Which of 13 crystals of space group R-3m that contain oxygen comes to a mean nearest-neighbour distance of 2.163 Å, within 0.020 Å, was determined through successive SevenNet-l3i5 calculations in SevenNet, one candidate per run. The candidates are listed below together with their known mean atomic masses.

| candidate | mean atomic mass (u) |
|---|---|
| GaAgO2 | 52 |
| SrCaScReO6 | 45 |
| NiO | 37 |
| SiGeO4 | 27 |
| LuSiO | 73 |
| La3LuZr4O14 | 54 |
| Sc3AlCd2O8 | 37 |
| Mg2Sc3AlO8 | 24 |
| LiEuO2 | 48 |
| BiOF | 81 |
| TlCu3O2 | 71 |
| Ca3As2O8 | 31 |
| CuRhO2 | 50 |

In earlier results for crystals of space group R-3m that contain oxygen, the mean atomic mass and the mean nearest-neighbour distance mostly rise together, and this relation guided which candidate came next.

The initial candidate, GaAgO2, has a calculated mean nearest-neighbour distance of 2.051 Å.

As the value is below the target, La3LuZr4O14 is chosen next for its higher mean atomic mass of 54 u, and it gives 2.165 Å.

Its result meets the target of 2.163 Å within the tolerance, which identifies it as the crystal sought.